### Screening of films that contain scandium for a chosen band gap

Among 8 films that contain scandium, one with a band gap of 2.3 eV is sought. The tolerance is 0.1 eV. Calculations use PBEsol in VASP and cover one candidate per run.

The mean nearest-neighbour distance of each candidate is known from earlier calculations. The values are listed below.

```
candidate          crystal structure                    film  mean nearest-neighbour distance (Å)
ScAlN2(010)                     C2/m                   6.0 Å                               1.9404
CuScO2(10-10)                   R-3m                   5.5 Å                               1.8218
Sc3AlN4(010)                    C2/m                   6.2 Å                               1.9821
ScAl2Ga3N6(10-10)               P31m                   9.7 Å                               1.8786
ScGaIn2N4(110)                     –  9 Å, Ga at the surface                               2.1875
ScNi2Sb(110)                 Heusler                   6.5 Å                               2.6043
ScCoSi(010)                     Pnma                   7.9 Å                               2.3697
ScAlCdAg(110)                  F-43m                   7.0 Å                               2.8231
```

Guide for the search: earlier results for films that contain scandium. In these, the band gap is mostly smaller where the mean nearest-neighbour distance is larger.

First, ScGaIn2N4(110) is tried. Its band gap is 0.0 eV. Since the value is too low, ScAl2Ga3N6(10-10) follows. Its mean nearest-neighbour distance of 1.8786 Å is smaller. The calculation gives 2.3 eV. The tolerance is met. This crystal is the result of the search.